# GeO2 (rutile): density against pressure

At which pressure does the density of GeO2 (rutile) reach 6.40 g/cm³, within 0.02 g/cm³? Calculations with PBEsol in the unnamed plane-wave code answer this. Calculations can be done for 0, 5, 10 and 15 GPa and for no other setting.

The first run, at 5 GPa, gives 6.28 g/cm³. The value so far is too low. We know that pressure raises the density. This points to 15 GPa as the next setting. It gives 6.51 g/cm³. A straight line through the last two runs reaches the target at about 10.2 GPa. The nearest available setting is 10 GPa. It gives 6.40 g/cm³. The result lies within the tolerance. No further runs are needed.